Finding the strain along [0001] under uniaxial stress that gives SiC (R3m) the wanted transverse strain

Here we search for the strain along [0001] under uniaxial stress that gives SiC (R3m) a transverse strain of 0.200 %, within 0.020 %. Each run is a calculation with PBEsol in the unnamed plane-wave code. One practical point before we go on: calculations can be done only at -2, -1, +1 and +2 %.

Our first run is at -1 %. It gives 0.100 %. Our result is too low, so we need to move the setting. We know that a crystal that is stretched in one direction usually shrinks across it. That points us to -2 %, which gives 0.210 %. So the answer is -2 %, where the value is 0.210 %. That took two runs in all.